# Change in volume per atom screening of point defects in crystals that contain oxygen against a target value

Using the unnamed code with r2SCAN, the change in volume per atom is calculated for candidates from 12 point defects in crystals that contain oxygen, one at a time, until one reaches 1.402 % within 0.200 %. Earlier calculations give the following values of distance to the site's neighbours for the candidates.

| candidate | crystal structure | defect | mean distance to neighbours (Å) |
|---|---|---|---|
| V2O5 | Pmmn | Ru-doped, cell of 28 atoms | 1.8853 |
| BaNi2As2O8 | R-3 | P-doped, cell of 52 atoms | 1.5512 |
| SrTiO3 | I4/mcm | Cu-doped, cell of 40 atoms | 1.9449 |
| Y2Si2O7 | P2_1/m | Ge-doped, cell of 44 atoms | 1.7439 |
| Ac2BrClO2 | P4mm | I-doped, cell of 24 atoms | 3.7647 |
| Pt2PbO4 | P-1 | 6.25% N | 1.9318 |
| Ba3MoO6 | C2/m | P-doped, cell of 30 atoms | 2.6088 |
| MgO | rock salt | Re-doped, cell of 54 atoms | 2.1847 |
| Li6BrClO2 | P4/mmm | Mg-doped, cell of 30 atoms | 1.9645 |
| NbGaO4 | C2/m | Pb-doped, cell of 36 atoms | 2.2723 |
| IrO2 | P4_2/mnm | Na-doped, cell of 24 atoms | 2.1212 |
| WPb2O5 | C2/m | Ta-doped, cell of 32 atoms | 1.8555 |

For point defects in crystals that contain oxygen, previous results indicate that the change in volume per atom is mostly larger where the distance to the site's neighbours is larger, and the search makes use of this. Cu-doped SrTiO3 is taken first, and its change in volume per atom is −0.612 %. The value falls short of the target, so the next candidate should have a larger distance to the site's neighbours. Pb-doped NbGaO4, at 2.2723 Å, gives 4.754 %. Drawing a straight line through the two latest results gives a distance to the site's neighbours of about 2.0678 Å. Na-doped IrO2, with 2.1212 Å, is the nearest of those remaining and gives 1.443 %. That matches the target of 1.402 % to within tolerance, so this crystal is the one sought, found after three runs.